Search among crystals that contain copper for a target maximum zone-centre phonon frequency without LO shift

Goal: find which of 9 crystals that contain copper has a maximum zone-centre phonon frequency without LO shift of 708 cm⁻¹, within 20 cm⁻¹. Candidates are calculated one at a time with PET-OMat-S in UPET 0.3.1. For each candidate, the volume per atom from earlier calculations is listed below.

| candidate | structure | volume per atom (Å³) |
|---|---|---|
| AlCuIr | Pmmm | 16.519 |
| In2Ni3Cu3Sb2 | Pmm2 | 16.620 |
| Cu7SiGe | P3m1 | 12.351 |
| Cu2Ag3PdSn2 | Pm | 17.251 |
| Cd3CoCu3Ag | P4mm | 15.711 |
| AlIn2Cu3O6 | C2/m | 12.768 |
| Mn6AlCuC2 | P4/mmm | 11.133 |
| Cu6Pt | R-3m | 12.568 |
| TiAl2Cu | Pmn2_1 | 14.899 |

Earlier results for crystals that contain copper show that those with a larger volume per atom mostly have a lower maximum zone-centre phonon frequency without LO shift. This guides the choice. Starting with AlCuIr, we obtain a maximum zone-centre phonon frequency without LO shift of 391 cm⁻¹. Since the value is too low, we pick Cu6Pt, whose volume per atom is smaller at 12.568 Å³. The result is 248 cm⁻¹. Cu6Pt goes against the expected trend and lands further from the target, so more than volume per atom matters here. The search continues. Since the value is too low, we pick Mn6AlCuC2, whose volume per atom is smaller at 11.133 Å³. The result is 718 cm⁻¹. That matches the target of 708 cm⁻¹, so this crystal is the one sought. The search ends after three runs.